### The strain along [1-100] under uniaxial stress at which Si13Ge (R3m) reaches a target volume per atom

At which strain along [1-100] under uniaxial stress does the volume per atom of Si13Ge (R3m) come to 20.29 Å³, within 0.02 Å³? Calculations with PBE in VASP are used to answer this. Calculations are available only at the following settings: -3, -2, -1 and 0 %.

The first setting tried is −1 %, and the value there is 20.52 Å³. The next run uses −3 % and gives 20.28 Å³. This choice follows from the value so far being too high, since stretching a crystal usually gives it more volume. This is within the tolerance, and the search ends after two runs.